For HfSiC2 (P-4m2) I look for the biaxial strain in the (001) plane that brings the volume per atom to 12.7 Å³, give or take 0.1 Å³, using r2SCAN in VASP 6.6.1. The settings available to me are -2, -1, 0, +1 and +2 %, and no others.

First run at 0 %: 13.0 Å³. Stretching a crystal usually gives it more volume. With the current value too high, that points me to −1 %, and the run there gives 12.9 Å³.

Drawing a straight line through the last two results, I expect the target near −3.0 %. I run the closest setting, −2 %, and get 12.7 Å³. That is within the tolerance. At −2 % the value is 12.7 Å³, reached after three runs.